**Which share of Ge replaced by Pb gives FeGe (P6/mmm) the formation energy we want**

Goal: find the share of Ge replaced by Pb at which the formation energy of FeGe (P6/mmm) is -0.21 eV/atom, give or take 0.03 eV/atom. The calculations are done with PBEsol in VASP. Only a fixed set of settings is available for runs, namely 0, 33.3, 66.7 and 100 %.

We start at 66.7 % and get 0.19 eV/atom. The value is too high, but one run does not show the direction. We try 0 % next and get -0.20 eV/atom. That lands within the tolerance, so we are done after two runs.